I wanted to find out which of 15 crystals that contain tin had a formation energy of -1.220 eV/atom, within 0.090 eV/atom. The candidates were calculated one at a time with r2SCAN in VASP 6.6.1.

The following table gives the volume per atom of the candidates, which had been calculated earlier.

| candidate | volume per atom (Å³) |
|---|---|
| Sr2HfSnO6 (P4/mcc) | 13.451 |
| Ni3AgSn2Sb (Cm) | 17.271 |
| ZrPt2SnS8 (C2/m) | 21.878 |
| Sc2Cd3SnO8 (Cm) | 13.959 |
| Si3Sn3N8 (P-6) | 13.134 |
| Sn3TeSe2 (P2/m) | 28.962 |
| Ta4GeSnC4 (P3m1) | 15.890 |
| Ge2SnS2O4 (P1) | 17.870 |
| HgSnH2O4 (Pmc2_1) | 11.086 |
| Sn3P2 (Pn-3m) | 28.228 |
| SnPb4Se2S3 (I4mm) | 27.524 |
| ZrGe5Sn4 (R3m) | 29.003 |
| MgSnTeSe (Ima2) | 28.626 |
| Ge4SnPb (I-4m2) | 27.737 |
| Cu2HgSnSe3S (Cm) | 23.825 |

Earlier results for crystals that contain tin showed that those with a larger volume per atom mostly had a higher formation energy, and this was used to guide the choice of candidates. The first candidate was Sc2Cd3SnO8, with a calculated formation energy of -2.203 eV/atom. Because the result was too low, the search turned to a larger volume per atom. Cu2HgSnSe3S, with a volume per atom of 23.825 Å³, gave -0.346 eV/atom. A straight line through the last two results put the target at a volume per atom of about 19.182 Å³. Of the remaining candidates, Ge2SnS2O4 came closest, with 17.870 Å³, and it gave -1.233 eV/atom. This matched the target of -1.220 eV/atom, and the search was stopped.